For ScAlAs2 (R-3m), the lattice parameter a is to be brought to 3.8048 Å within 0.0020 Å by choosing the share of As replaced by S. Runs use PBE in Quantum ESPRESSO. Calculations are limited to 0, 7.14, 12.5 and 25 %.

First run at 12.5 %: the result is 3.7790 Å. That is too low, and one run does not show which way to go. A second run at 0 % gives 3.8061 Å. The result is within the tolerance. The search is complete after two runs.